A target ionisation energy among films with (001) faces that contain germanium

Which of 12 films with (001) faces that contain germanium has an ionisation energy of 4.9 eV, within 0.1 eV? We calculated the ionisation energy one candidate at a time with r2SCAN in VASP 6.6.1. All structures were relaxed with PBE before these calculations.

Earlier calculations give the band gap of each candidate, listed below.

| candidate | crystal structure | film | band gap (eV) |
|---|---|---|---|
| Ge(001) | P4_32_12 | 9.0 Å, H-capped | 1.601 |
| Al4GeO8(001) | C2/m | 7.6 Å | 2.243 |
| Ge5Se2O8(001) | – | 9 Å, Se at the surface | 1.562 |
| MgGeO3(001) | C2/c | 10.3 Å | 2.597 |
| Si3Ge(001) | C2/m | 13.4 Å, H-capped | 1.222 |
| SiGeO4(001) | P2_1/c | 4.7 Å | 4.756 |
| GeO2(001) | – | 11 Å, O at the surface | 2.557 |
| Ge5S2O8(001) | – | 9 Å, S at the surface | 1.889 |
| Si2Ge(001) | C2/c | 16.2 Å, H-capped | 0.835 |
| GeSnO4(001) | P2/c | 5.1 Å | 3.194 |
| HfGeO4(001) | I4_1/a | 7.9 Å | 4.002 |
| Ge3SeO5(001) | – | 11 Å, Se at the surface | 1.619 |

For films with (001) faces that contain germanium, earlier results show a higher ionisation energy mostly where the band gap is larger, so this trend guides the search.

1. The search began with Si2Ge(001), with a result of 4.6 eV.
2. As this falls short of the target, we moved to Si3Ge(001), a crystal with a larger band gap (1.222 eV), which gives 4.9 eV.

With this the target of 4.9 eV is met within the tolerance, and this crystal is the answer.